Among 15 crystals that contain gallium, the search is for a crystal with a band gap of 2.1 eV, within 0.2 eV, and the candidates are taken one by one and calculated with PBEsol0 using the unnamed plane-wave code. Before these calculations were carried out, the crystal structures had been relaxed with a different method, PBEsol.

The table below lists the candidates together with their mean atomic mass, which is already known.

| candidate | structure | mean atomic mass (u) |
|---|---|---|
| Sc2AlGaSiO8 | Cm | 26.36 |
| GaAlP2 | Pmc2_1 | 39.66 |
| GaAlN2 | P3m1 | 31.18 |
| NbGaO4 | I-4m2 | 37.77 |
| GaFeO3 | R32 | 34.71 |
| ScGaN2 | P3m1 | 35.67 |
| LuScGa2O6 | Cm | 45.54 |
| GaBP2 | Pmc2_1 | 35.62 |
| Sc2Ga2SiO8 | C2/m | 29.65 |
| GaAlN2 | P4/mmm | 31.18 |
| AlGa5N6 | R3 | 38.30 |
| Sc3GaIn2N6 | P3m1 | 43.19 |
| Ga5InN6 | R3 | 45.62 |
| GaInN2 | P3m1 | 53.14 |
| ScAlGa4In2Se12 | P1 | 76.41 |

Among crystals that contain gallium, a higher mean atomic mass has mostly gone together with a smaller band gap in earlier results, which provides a guide for the search.

The first candidate is GaAlN2 (P4/mmm), and its band gap is calculated to be 3.1 eV.

Since this is too high, a crystal with a higher mean atomic mass is taken next: AlGa5N6, with a mean atomic mass of 38.30 u, which gives 4.2 eV.

The outcome for AlGa5N6 goes against the rule of thumb, since it lies further from the target, and so the mean atomic mass cannot be all that matters. The search carries on. Because the value exceeds the target, GaInN2 is tried next, since its mean atomic mass of 53.14 u is higher. It returns 2.0 eV.

With this result, the crystal in question is identified as the one that was sought, after three runs in total.